Search among crystals that contain molybdenum for a wanted density of states near the Fermi level

Among 13 crystals that contain molybdenum, we looked for a crystal with a density of states near the Fermi level of 0.309 states/eV per atom, within 0.020 states/eV per atom. Each candidate was calculated separately with rev-vdW-DF2 in VASP. The calculations started from crystal structures that had been relaxed with PBE. Before the search, the mean atomic mass of every candidate was already known. The values are listed here.

```
candidate,structure,mean atomic mass (u)
TaRe2Mo,P2/m,162.3
GaMo6As,Pm-3,90.0
NbMoO5,Amm2,38.4
WMoN2,P3m1,77.0
W2MoSi3Ge3,Cm,85.1
HfMoCN,R3m,75.1
RuMoN2,R-3m,56.3
WMo,Cmmm,139.9
TiNiMo2Si4,Pm,51.4
GaMo6Bi,Pm-3,106.8
GaMo6Sb,Pm-3,95.9
W3Mo,P2/m,161.9
AuIrMo6,Pm-3,120.6
```

For crystals that contain molybdenum, earlier results had shown that the mean atomic mass and the density of states near the Fermi level mostly rose together, with a higher mean atomic mass giving a higher density of states near the Fermi level. We relied on this when choosing. The calculation for the first candidate, WMo, gave 0.554 states/eV per atom. With the result too high, we chose GaMo6Sb, whose mean atomic mass of 95.9 u was lower. Its calculation gave 0.515 states/eV per atom. Since the value was too high, the next candidate had a lower mean atomic mass. This was RuMoN2, with a mean atomic mass of 56.3 u, and it gave 0.733 states/eV per atom. With RuMoN2, the result moved away from the target although the rule of thumb suggested otherwise, so the mean atomic mass was not the only factor at work. The search continued. Because the last result was too high, NbMoO5, with a lower mean atomic mass of 38.4 u, was calculated next and gave 0.305 states/eV per atom. This was the crystal in question, found after four runs.